Screening crystals that contain antimony by formation energy

This search asks which of 9 crystals that contain antimony has a formation energy of -0.11 eV/atom to within 0.02 eV/atom. Candidates are calculated one by one with LDA, using GPAW 26.7.0. The table below lists the volume per atom of each candidate, taken from earlier calculations.

```
candidate      structure  volume per atom (Å³)
Ga2SbP                Cm                23.593
In2SbAs             P3m1                30.110
Al4SbAs3            Pmm2                23.767
GaIn2SbAs2          P3m1                27.458
TiNiSb      half-Heusler                16.330
Lu3YNi4Sb4         P-43m                19.194
GaBSbAs              R3m                19.792
Ga4SbAsP2            I-4                22.324
GaIn2Sb3            Imm2                31.215
```

In earlier results for crystals that contain antimony, a larger volume per atom usually came with a higher formation energy. The search makes use of this. Our first choice is TiNiSb, with a result of -0.58 eV/atom. The result is below the target. Next is Al4SbAs3, with a larger volume per atom of 23.767 Å³, which gives -0.37 eV/atom. That falls short. A crystal with a larger volume per atom is next, namely In2SbAs at 30.110 Å³, giving -0.12 eV/atom. This crystal meets the target of -0.11 eV/atom, so the search stops after three runs.